This entry records a search over biaxial strain in the (001) plane for Pt2SiGe (Pmn2_1). The target is a density of 12.852 g/cm³, within 0.040 g/cm³, and each run is a PBE calculation in VASP. The available runs cover -3, -1.5, 0, +1.5 and +3 % and nothing in between.

I start at 0 % and get 12.644 g/cm³.
At this point the value was too low, and it is known that stretching a crystal usually lowers its density. Following that, I tried -3 %, which gave 13.010 g/cm³.
From a straight line through the last two runs I expect the target near -1.7 %, so I go to -1.5 %, the closest available. The result is 12.832 g/cm³.
That is close enough, so no further runs were needed.

The table below gives every run, in the order in which I ran them.

```
strain (%)  density (g/cm³)
0                    12.644
-3                   13.010
-1.5                 12.832
```